We look for the strain along [001] under uniaxial stress that brings the volume per atom of SnO2 (I4/m) to 15.736 Å³, with a tolerance of 0.009 Å³. The calculations use PET-OMat-S as implemented in UPET. The choice is restricted to the settings -1.6, -0.8, 0, +0.8 and +1.6 %, since runs are possible at these values only.

A first calculation at +0.8 % yields 15.778 Å³. So far the value is too high. Since stretching a crystal usually gives it more volume, the next run moves to the side that this points to, with -0.8 %, and gives 15.684 Å³.

A linear estimate from the last two results puts the target near +0.09 %. We therefore run at 0 %, the closest available setting, and obtain 15.732 Å³. This meets the tolerance, and the search ends here, having taken three runs in total.

All runs mentioned above appear in the table below, arranged in the order in which they were performed.

```
strain (%)	volume per atom (Å³)
0.8	15.778
-0.8	15.684
0	15.732
```